The aim was a density of 5.80 g/cm³ for YN (rock salt), to within 0.01 g/cm³, by adjusting the strain along [110] under uniaxial stress. The calculations used PBE in GPAW 26.7.0. No settings other than -1.6, -0.8, 0, +0.8 and +1.6 % can be used for the runs.

At 0 %, the calculation gives 5.82 g/cm³. Because stretching a crystal usually lowers its density, and the current value is too high, the appropriate next step is +1.6 %. The run there gives 5.77 g/cm³. A straight line through the last two runs reaches the target at about +0.64 %. The nearest available setting is +0.8 %, which gave 5.79 g/cm³. This lies within the tolerance, so the search ends here.